## Selecting from crystals of space group P2/m by formation energy

Among 14 crystals of space group P2/m, we look for one with a formation energy of −1.76 eV/atom, within 0.08 eV/atom. The formation energy is calculated with PBE using VASP 6.6.1, for one candidate after another. Each candidate's mean nearest-neighbour distance has been calculated before, and the values are summarised below.

```
candidate,mean nearest-neighbour distance (Å)
Hf2TiWN4,2.1916
SrCaLi8B4O12,1.6527
NbW3,2.7716
RuMoTe2Se2,2.5696
HfSn3O8,2.0918
Hf2TiTaN4,2.2073
Sc2AlInN4,2.1960
AlGaCu2O4,1.8997
Ni3Cu2Ag3Sn4,2.6102
BaSrAs4O12,1.9546
CoIr2RuSi8,2.3692
HfTiNb2N4,2.1814
Si5Sn,2.4070
Fe2Ni8PdPt,2.5031
```

In earlier results for crystals of space group P2/m, the mean nearest-neighbour distance and the formation energy have mostly risen together, so that a larger mean nearest-neighbour distance usually means a higher formation energy. We follow this pattern when choosing the next candidate. The search starts with SrCaLi8B4O12, which gives −2.46 eV/atom. That is too low, so the next candidate should have a larger mean nearest-neighbour distance: AlGaCu2O4, at 1.8997 Å. It gives −1.69 eV/atom. With this result the search ends: this crystal is the one that was looked for.